### Finding the pressure that gives HfCl3 (P6_3/mcm) the wanted density

I want to know at which pressure the density of HfCl3 (P6_3/mcm) comes to 5.00 g/cm³, within 0.02 g/cm³. To find out, I run r2SCAN+D3(BJ) calculations in GPAW. The settings at which I am able to carry out runs are 0, 0.5, 1, 1.5 and 2 GPa.

I start with a run at 0 GPa and obtain 4.65 g/cm³. My result is too low at this point. Since pressure raises the density, the next setting should be 0.5 GPa. It gives 4.78 g/cm³. Fitting a straight line through the two latest runs, I estimate 1.35 GPa. At 1.5 GPa, the closest setting available, the value is 4.99 g/cm³. That is close enough to the target of 5.00 g/cm³, and I stop after three runs.